### Search over biaxial strain in the (001) plane for a target volume per atom in Ti2MnFe (P4/mmm)

Objective: a volume per atom of 13.28 Å³ ± 0.02 Å³ for Ti2MnFe (P4/mmm), reached by adjusting the biaxial strain in the (001) plane. Method: CHGNet 0.3.0, run in the chgnet package. Runs can only be made at the following settings: 0, +0.75, +1.5 and +2.25 %.

Starting at +1.5 %, the result is 13.25 Å³. Status: the value is too low. It is known that stretching a crystal usually gives it more volume. Setting +2.25 % lies on the side this indicates, and its result is 13.34 Å³. The search stops here without a result inside the tolerance. The target, 13.28 Å³, falls between the values from the neighbouring settings +1.5 % and +2.25 %. Setting +1.5 % gives the closest value, 13.25 Å³. By linear interpolation, the target would be reached at about +1.75 %.